For CrSi2 (P6_222), which pressure brings the lattice parameter c to 6.3578 Å, within 0.0020 Å? Each trial is an optB88-vdW calculation in CP2K. The available settings are 0, 1.5, 3 and 4.5 GPa. There are no runs at any other setting.

The first calculation, at 0 GPa, yields 6.3719 Å. Current value: too high. The physics says that pressure usually shortens the lattice parameters, so the next setting is 1.5 GPa, and it yields 6.3572 Å. That is within the tolerance, so the search stops here. Between the runs, interpolation puts exactly 6.3578 Å at roughly 1.44 GPa.